To find out at which pressure the mean nearest-neighbour distance of Lu2BiN (P4/nmm) equals 2.4266 Å within 0.0020 Å, a series of HISS runs was made in the unnamed plane-wave code. The available runs cover 0, 2, 4 and 8 GPa, and nothing in between or beyond.

We start at 0 GPa, which gives 2.4488 Å.

The value so far is too high. Since pressure usually brings the atoms closer together, the next setting to try is 2 GPa, which gives 2.4374 Å.

Drawing a straight line through the last two results puts the target near 3.9 GPa. The nearest setting we can use is 4 GPa, with a result of 2.4265 Å.

This lands within the tolerance around the target of 2.4266 Å, so no further runs are needed.